**Which of the crystals that contain aluminium has the desired effective hole mass?**

Calculations with PBE in VASP are used to identify which of 17 crystals that contain aluminium reaches an effective hole mass of 0.442 mₑ, within 0.020 mₑ. The candidates are treated one at a time.

Previous calculations have established the minimum direct gap of all the candidates, which are summarised in the table below.

\begin{tabular}{lrr}
\hline
candidate & structure & minimum direct gap (eV) \\
\hline
Al4GaAs5 & I-4 & 1.44 \\
Al2GaAs3 & P3m1 & 0.94 \\
Sc8AlInN10 & P-1 & 1.10 \\
SrTiAl2O6 & R32 & 1.94 \\
Al3Ga2InP6 & P31m & 1.57 \\
YAlInN3 & Cm & 1.26 \\
AlSb & zinc blende & 1.26 \\
Al3In5N8 & P3m1 & 0.34 \\
AlP & zinc blende & 3.09 \\
Sc2AlGaN4 & Cm & 1.52 \\
Al4GaAs5 & R3m & 1.12 \\
Ga3AlN4 & Pc & 2.25 \\
YSc2Al2GaN6 & C2 & 1.81 \\
AlGa2In3P6 & Cm & 0.84 \\
Al3InSb4 & Pmm2 & 0.72 \\
LuAlS3 & C2/m & 1.92 \\
Y4AlN5 & C2/m & 1.06 \\
\hline
\end{tabular}

In crystals that contain aluminium, as earlier calculations show, a larger minimum direct gap mostly coincides with a larger effective hole mass. The search takes this tendency as its guide.

Beginning with SrTiAl2O6, the effective hole mass is found to be 1.376 mₑ.

The result exceeds the target, and the search turns to a smaller minimum direct gap. The choice is Al3In5N8, at 0.34 eV, which yields 0.268 mₑ.

A linear estimate from the last two results gives a minimum direct gap of about 0.59 eV. Al3InSb4 is nearest among those left. Its minimum direct gap is 0.72 eV, and it gives 0.119 mₑ.

Contrary to expectation, Al3InSb4 lies further from the target. The minimum direct gap alone does not decide the outcome, and the search goes on. Since the value is too low, the next candidate should have a larger minimum direct gap. Al4GaAs5 (I-4), with 1.44 eV, gives 0.196 mₑ.

Too low, then. Moving to a larger minimum direct gap leads to LuAlS3 (1.92 eV), for which the calculation returns 0.552 mₑ.

The target should lie near a minimum direct gap of 1.77 eV, by a straight line through the last two results. YSc2Al2GaN6 has 1.81 eV, the nearest value left. The calculation gives 0.437 mₑ.

That matches the target of 0.442 mₑ, so this crystal is the one being looked for.